### Volume per atom of Cu3PSe4 (Pmn2_1) as a function of biaxial strain in the (100) plane

At which biaxial strain in the (100) plane does the volume per atom of Cu3PSe4 (Pmn2_1) reach 20.12 Å³, within 0.02 Å³? This is determined by calculations with PET-OMAD-S in UPET. No settings other than -1, -0.5, 0, +0.5 and +1 % were considered in the calculations.

A first run is made at 0 %. It gives 19.92 Å³. The next run used +1 %, which gave 20.13 Å³. This setting was chosen on the side indicated by physics, since stretching a crystal usually gives it more volume and the preceding value was too low. The target 20.12 Å³ is thereby reached within the tolerance, and no further runs were made.